Finding the biaxial strain in the (001) plane that gives Al10Co3PtRh (Pm) a chosen volume per atom

The question is what biaxial strain in the (001) plane brings the volume per atom of Al10Co3PtRh (Pm) to 15.84 Å³, give or take 0.02 Å³. It is settled by PET-OMAD-S calculations in UPET. Runs are possible only at 0, +0.75, +1.5 and +2.25 %.

The search begins at +0.75 %, which gives 15.69 Å³. The value so far is too low. Since stretching a crystal usually gives it more volume, the next setting is +1.5 %, on the side this points to. It gives 15.84 Å³. That is within the tolerance, so the search ends here.